## A target formation energy among crystals that contain lithium

Here 11 crystals that contain lithium are searched for a formation energy of −1.6197 eV/atom, within 0.0600 eV/atom, with one candidate at a time calculated by SevenNet-l3i5 in SevenNet 0.13.0.

Values of the mean nearest-neighbour distance for all candidates are available from earlier calculations and appear below.

| candidate | mean nearest-neighbour distance (Å) |
|---|---|
| LiSiBSe4 (I-4) | 2.1968 |
| Li2GeTeO6 (R3) | 1.9257 |
| Na7LiO8 (C2/m) | 1.9788 |
| LiPb2BiO6 (P4/mmm) | 2.2952 |
| Li2ZnSiS4 (Pmn2_1) | 2.2337 |
| Na3LiO2 (R-3m) | 2.0091 |
| Li2LuInO4 (I-4m2) | 2.1967 |
| RbLiSe (half-Heusler) | 3.1911 |
| Li2TaNbS6 (R-3) | 2.4627 |
| Li2SbAsO6 (R3) | 1.9290 |
| LiTaGeO5 (C2/c) | 1.8461 |

Since earlier results for crystals that contain lithium show a larger mean nearest-neighbour distance mostly going with a higher formation energy, the candidates are chosen accordingly. The search starts with Li2TaNbS6, which gives −0.9355 eV/atom. Next, because the value is too high, comes Na3LiO2, whose mean nearest-neighbour distance of 2.0091 Å is smaller. Its result is −1.1112 eV/atom. Too high a result calls for a smaller mean nearest-neighbour distance, and LiTaGeO5, with 1.8461 Å, gives −2.3228 eV/atom. Linear estimation from the last two results suggests a mean nearest-neighbour distance of about 1.9407 Å. Nearest among those left is Li2SbAsO6, with 1.9290 Å, which gives −1.6215 eV/atom. So Li2SbAsO6, with −1.6215 eV/atom, is the crystal sought, found after four runs.